# Selection of crystals that contain mercury by maximum zone-centre phonon frequency without LO shift

The search looked for a maximum zone-centre phonon frequency without LO shift of 979.95 cm⁻¹, within 20.00 cm⁻¹, among 16 crystals that contain mercury. Each candidate was calculated in turn in MACE at the MACE-MPA-0 level.

The volume per atom of each candidate, known from earlier calculations, was as follows.

```
candidate,volume per atom (Å³)
Hg2Sn (antifluorite),29.65
ZrHgCO (P3m1),17.22
HgSnCO (R3m),17.14
HfHgCO (P3m1),16.73
LiHgAs3O6 (R3),19.71
MgZnHgO3 (P3m1),14.06
Sr2Hg2TeC (P-6),27.02
Nd2HgSiO6 (P4/mmm),13.07
Zn4HgSe2S3 (R3m),22.78
HgPt2S3 (P-3m1),20.35
HgPb4S5 (I-4m2),34.75
MgHg2O3 (Cmc2_1),16.12
MnHg5Te4Se2 (Cm),34.04
Cu2HgGeS4 (I-42m),20.52
Hg3P2 (Pn-3m),25.62
Mg2CuHg3O6 (C2/m),13.80
```

Earlier results for crystals that contain mercury showed that those with a larger volume per atom mostly had a lower maximum zone-centre phonon frequency without LO shift, and this guided the choice of candidates.

Sr2Hg2TeC was calculated first. Its maximum zone-centre phonon frequency without LO shift was 274.18 cm⁻¹. The value lay below the target, so Nd2HgSiO6, with a smaller volume per atom (13.07 Å³), followed. It gave 981.83 cm⁻¹. This was the crystal sought, and the search ended after two runs.